Target: a volume per atom of 16.135 Å³ within 0.020 Å³ for TaNb3As2P2 (Cm). Variable: biaxial strain in the (001) plane. Calculations: PBEsol, GPAW. Runs can be made only at -1, -0.5, 0, +0.5 and +1 %.

Starting at 0 %: 16.320 Å³. The value is too high. Given that stretching a crystal usually gives it more volume, the appropriate next setting is -0.5 %. The run with -0.5 % gives 16.232 Å³. By a straight line through the last two points, the target lies at about -1.05 %. Next run at -1 %, the nearest possible setting, gives 16.140 Å³. That meets the target of 16.135 Å³ within the tolerance, so no further run is needed.